The mean nearest-neighbour distance of NbWCN (P3m1) is to be brought to 2.196 Å, within 0.001 Å, by adjusting the biaxial strain in the (0001) plane. All runs use PBEsol in SIESTA 5.4.2. Calculations are available only at the following settings: 0, +0.75, +1.5 and +2.25 %.

A first calculation is made at 0 %, with the result 2.188 Å. At this stage the result is too low. It is known that stretching a crystal usually moves its atoms apart. The search therefore moves to +1.5 %, where the value is 2.203 Å. A straight line through the last two runs reaches the target at about +0.80 %. The nearest available setting, +0.75 %, gives 2.196 Å. This meets the target within the tolerance. The search concludes after three runs.